## Adjusting the thickness of a film with (010) faces to give WP2 (Cmc2_1) a chosen density of states near the Fermi level

The aim is a density of states near the Fermi level of 0.33 states/eV per atom for WP2 (Cmc2_1), within 0.02 states/eV per atom, by changing the thickness of a film with (010) faces. Each setting was calculated with LDA, using Quantum ESPRESSO 7.5. One thing to be aware of is that the setting cannot be varied freely. Runs are possible at 5.5, 11.1, 16.6 and 22.2 Å and at no other values.

A first run at 5.5 Å gives 0.82 states/eV per atom. Starting at an extreme setting has a useful consequence here: the value was too high, so every remaining candidate lies on the same side. The next run used 16.6 Å and returned 0.33 states/eV per atom. That is close enough to 0.33 states/eV per atom, so no further runs were needed.